For AlN (zinc blende), we look for the share of Al replaced by In that brings the band gap to 0.43 eV, allowing a tolerance of 0.20 eV. Each run is an optB88-vdW calculation in SIESTA. For this question, results are available only for 0, 25, 50, 75 and 100 %.

Our starting point is 0 %. There the result is 3.48 eV. Too high at the first, end-of-range setting. That leaves settings on one side only. The next, 50 %, gives 1.15 eV. Fitting a straight line to the last two points, we expect the target at roughly 65 %. The closest available choice, 75 %, yields 0.47 eV. This value is close enough to the target, so the search is finished.